Search of crystals that contain selenium for a wanted formation energy

Here the task is to pick, out of 14 crystals that contain selenium, one whose formation energy is -0.47 eV/atom, within 0.04 eV/atom. Each candidate is run separately with PBEsol in GPAW 26.7.0.

The table lists the known mean atomic mass for each candidate.

| candidate | structure | mean atomic mass (u) |
|---|---|---|
| Pd2TeSeS2 | P2_1 | 80.59 |
| Sr2MgB2Se6 | C2/m | 63.18 |
| Pd4TeSe7 | P3m1 | 92.17 |
| LaAgW2Se8 | I-4 | 103.85 |
| CsNa3Se6 | Cm | 67.57 |
| Zn4Te2SeS | P2/m | 78.47 |
| Ge2BiSbTeSe4 | Cm | 102.16 |
| KScHf2Se6 | Amm2 | 91.49 |
| NaSc2AgSe4 | P4/mmm | 67.08 |
| BaPd2SeC | P4mm | 88.23 |
| Mg5TeSe4 | I4/m | 56.50 |
| Pb2TeSe5 | C2/c | 117.11 |
| Ge2SnTeSe2 | Immm | 91.59 |
| Hg4Se3S | P3m1 | 133.92 |

For crystals that contain selenium, earlier results suggest that a higher mean atomic mass usually comes with a higher formation energy, so the choice follows that trend.

I began with BaPd2SeC and got a formation energy of -0.18 eV/atom. Since the result is above the target, I picked CsNa3Se6, with a lower mean atomic mass of 67.57 u, and got -0.68 eV/atom. A straight line through the last two results puts the target at a mean atomic mass of about 76.25 u. Of those left, Zn4Te2SeS comes nearest (78.47 u), and it gives -0.29 eV/atom. So the search ends without a match. Going by the results so far and the rule that guided the search, the crystal we want should have a mean atomic mass between 67.57 u and 78.47 u, but none of the untried candidates lies in that window. The closest I got was Zn4Te2SeS, at -0.29 eV/atom.